### Searching crystals that contain iron for a given net spin moment per atom

The net spin moment per atom is to be 0.26 μB, within 0.05 μB, for one of 13 crystals that contain iron. Candidates are calculated singly with revPBE, using VASP. Structural relaxation had been carried out beforehand with PBE. The following table lists the density of states near the Fermi level for each candidate, taken from earlier calculations.

| candidate | structure | DOS within 0.2 eV of the Fermi level (states/eV per atom) |
|---|---|---|
| Fe2NiPtB2 | Fmm2 | 0.7 |
| FeCoB | Fmmm | 0.7 |
| Fe2NiRuB2 | Fmm2 | 0.8 |
| FeSi | C2/m | 0.6 |
| FeMoBiP | Pm | 0.8 |
| Fe2CoNiB2 | Fmm2 | 0.9 |
| Cr2FeSe2S2 | C2/m | 0.5 |
| FeNi3 | Cu3Au type | 0.8 |
| FeNi | C2/m | 0.9 |
| FeCuTeO | P3m1 | 0.7 |
| Fe3Pt | Cu3Au type | 1.1 |
| FeSi | P6/mmm | 0.7 |
| FeMoSbP | Pm | 0.8 |

Earlier results suggest that, for crystals that contain iron, a higher density of states near the Fermi level usually comes with a larger net spin moment per atom, so we choose accordingly. Candidate 1 is FeSi (P6/mmm), with a net spin moment per atom of 0.59 μB. Too high. We therefore take FeSi (C2/m), whose density of states near the Fermi level is lower (0.6 states/eV per atom), and obtain 0.55 μB. Since the value exceeds the target, we choose a lower density of states near the Fermi level: Cr2FeSe2S2 (0.5 states/eV per atom), which gives 0.29 μB. That matches the target within the tolerance, and the search is complete after three runs.